**A search among crystals that contain hafnium for a prescribed Young's modulus**

Using UPET at the PET-OMAD-S level, we calculate the Young's modulus of 8 crystals that contain hafnium one at a time until a value of 414 GPa, within 8 GPa, is found. The formation energy of each candidate, known from earlier calculations, is listed below.

\begin{tabular}{lrr}
\hline
candidate & structure & formation energy (eV/atom) \\
\hline
HfVSi4 & Amm2 & -0.522 \\
ScHf2N3 & Immm & -2.062 \\
Hf2Nb5N7 & C2/m & -1.411 \\
ScHfRu2 & P4/mmm & -0.692 \\
HfTiN2 & P4/mmm & -1.923 \\
ZrHf3Ta2N6 & C2 & -1.720 \\
Hf4CN & I-4m2 & -1.035 \\
Hf3Si3N8 & P-6 & -1.269 \\
\hline
\end{tabular}

Among crystals that contain hafnium, previous calculations show that a higher formation energy generally accompanies a lower Young's modulus. The selection is informed by this correlation. The initial calculation, for Hf4CN, returns a Young's modulus of 227 GPa. Since the result lies below the target, the next candidate should have a lower formation energy. The choice is ScHf2N3 (-2.062 eV/atom), giving 409 GPa. The result for ScHf2N3, 409 GPa, meets the target, completing the search after two runs.